For CO2 (rutile), we look for the pressure that brings the density to 1.75 g/cm³, allowing a deviation of 0.02 g/cm³, and we do so by running rVV10 calculations in the unnamed plane-wave code. The only settings at which we can run the calculation are 0, 1, 2 and 4 GPa.

Our first run is made at 4 GPa and returns 2.13 g/cm³.

To correct a value that is too high, we use the fact that pressure raises the density. It points to 2 GPa as the next setting, for which we find 1.98 g/cm³.

The straight line through the two most recent runs crosses the target at about −1.1 GPa. Taking the closest available setting, 0 GPa, we find 1.75 g/cm³.

This meets the target of 1.75 g/cm³ within the tolerance, which brings the search to an end.